The task is to find, among 9 crystals that contain lithium, a crystal with a band gap of 1.228 eV, within 0.200 eV. We calculate the band gap for one candidate after another, with r2SCAN in the unnamed code.

For reference, we list the mean nearest-neighbour distance of each candidate. These values come from earlier calculations.

\begin{tabular}{lrr}
\hline
candidate & structure & mean nearest-neighbour distance (Å) \\
\hline
Li2GeF6 & P321 & 1.84 \\
Li9BiSb2 & Immm & 2.84 \\
Li9Sb2As & Immm & 2.69 \\
LiScRhSb & F-43m & 2.77 \\
Li6SiSn2F18 & P3 & 1.88 \\
Li3AlGa2O6 & Cm & 1.79 \\
Li2NbF6 & P-31m & 1.99 \\
LiGaO2 & R3m & 1.83 \\
LiTaO3 & R3c & 1.94 \\
\hline
\end{tabular}

To choose among the candidates, we use a trend seen in earlier results for crystals that contain lithium: those with a larger mean nearest-neighbour distance mostly show a smaller band gap.

Our starting candidate is LiScRhSb. Its band gap turns out to be 1.000 eV. The result is below the target. We therefore choose a candidate with a smaller mean nearest-neighbour distance, namely Li9Sb2As at 2.69 Å, and obtain 1.168 eV. Since this falls within the tolerance, this crystal is the answer, found after two runs.